**Tuning the band gap of Cd3HgTe4 (Cm) through the biaxial strain in the (100) plane**

The aim is to find the biaxial strain in the (100) plane at which the band gap of Cd3HgTe4 (Cm) reaches 0.66 eV, within 0.02 eV. Calculations with GLLB-SC in GPAW are used to answer this. All crystals were first relaxed with PBEsol, and the calculations were then performed on the relaxed structures. Only the settings -1, 0, +1 and +2 % were available for the runs.

We start at 0 %, where the calculation yields 0.81 eV. The value is above the target. Since one run alone does not indicate the direction, a second calculation follows at +1 %, yielding 0.69 eV. The last step brought the value closer but not far enough, so +2 % is tried next, with a result of 0.61 eV. Both neighbouring settings, +1 % and +2 %, miss the tolerance, although the target of 0.66 eV lies between their results. The search therefore reports +1 % as the closest, with 0.69 eV. Interpolating linearly between the two results gives an estimate of about +1.4 %.